### Identifying, among crystals that contain gallium, a crystal of given band gap

Among 13 crystals that contain gallium, one with a band gap of 0.64 eV to within 0.10 eV is sought. Candidates are calculated one after another, using LDA in ABINIT. Before these calculations, all structures were relaxed with PBEsol. The table below gives the known mean atomic mass of every candidate.

```
candidate   structure  mean atomic mass (u)
GaInSb2           R3m                 107.0
AlGaInB5N8         Pm                  23.6
AlGaO3            R3c                  28.9
AlGa2P3         I-4m2                  43.2
GaAlSb2         I-42d                  85.1
AlGaBi2          P3m1                 128.7
GaAlP2            R3m                  39.7
GaAgO2           R-3m                  52.4
Ga3P2N           P3m1                  47.5
Al2GaAsP2       I-4m2                  43.4
Ga3InN4        Pmn2_1                  47.5
Ga3InP4           R3m                  56.0
YGa2N3           Immm                  45.1
```

Earlier results show that for crystals that contain gallium the band gap is mostly smaller when the mean atomic mass is higher. The choice of candidates follows this trend.

The search begins with YGa2N3, which gives 0.97 eV.

As the result lies above the target, GaAgO2 is chosen next for its higher mean atomic mass of 52.4 u. It yields 0.67 eV.

This meets the target within the tolerance, and the crystal sought is thus identified.